We want to find which of 11 crystals of three elements has a minimum direct gap of 8.064 eV, within 0.300 eV. We calculate the minimum direct gap for one candidate at a time with G0W0@PBEsol in VASP. Before these calculations, we relax the crystal structures with r2SCAN. We already know the mean atomic mass of all candidates, as the following table shows.

```
candidate,mean atomic mass (u)
Zn4SeS3 (P3m1),54.58
BAsO4 (I-4),24.95
GaAlP2 (Pmn2_1),39.66
Li2SnF6 (P321),27.40
Mg3CdO4 (P-4m2),31.17
TiWO5 (I4mm),44.53
AlGa2Sb3 (I-4m2),88.62
CsSnBr3 (cubic perovskite),98.27
TaIrSi (half-Heusler),133.75
TlBiS2 (R-3m),119.37
ScNbO4 (P-4m2),33.64
```

To choose the next candidate, I rely on earlier results for crystals of three elements: those with a higher mean atomic mass mostly have a smaller minimum direct gap.

For the first candidate, ScNbO4, we obtain 3.441 eV.

Because the result is too low, we move to a lower mean atomic mass and choose BAsO4 (24.95 u). Its result is 8.150 eV.

That is close enough to 8.064 eV, and the search ends with this crystal.